This search goes through 12 crystals of space group C2/m that contain bromine to find one with a band gap of 3.07 eV, within 0.10 eV. Candidates are calculated one by one with LDA, using FLEUR MaX-R8.1. The structures used here are not relaxed with the same method. They were relaxed earlier with PBE+D3(BJ). We already know the mean atomic mass of each candidate. These values are listed here.

```
candidate,mean atomic mass (u)
Bi4AsSe4Br,130.7
YBr3,82.2
SbBr3,90.4
MgZnBr4,68.2
GaCuI2Br2,91.1
BiBr3,112.2
CuAsBr4,76.3
ScAuBr4,93.6
LaNdBr4,100.5
GaCuBr4,75.5
CaCdBr4,78.7
Bi4AsTe4Br,150.1
```

The choice is guided by earlier results for crystals of space group C2/m that contain bromine. In these, the crystals with a higher mean atomic mass mostly have a smaller band gap.

Starting with ScAuBr4, we obtain 0.65 eV. To raise the result, we choose a lower mean atomic mass. The candidate MgZnBr4 (68.2 u) gives 3.07 eV. The target is met by MgZnBr4, with 3.07 eV.